### The band gap of RbBr (rock salt) as a function of pressure

The question is this. At which pressure does the band gap of RbBr (rock salt) reach 4.97 eV, within 0.01 eV? We answer it with calculations using r2SCAN in VASP 6.6.1. Not every setting can be computed. The runs are limited to 0, 0.5, 1 and 2 GPa.

The search begins at 0 GPa, and this run gives 4.89 eV. The opening run, at one extreme of the settings, fell short of the target. Because of this, only settings on one side are left. We try 1 GPa next and obtain 5.05 eV. Following the straight line through the last two runs leads to about 0.50 GPa. So the next run is at 0.5 GPa, which yields 4.97 eV. This is within the tolerance of the target, so the search ends after three runs.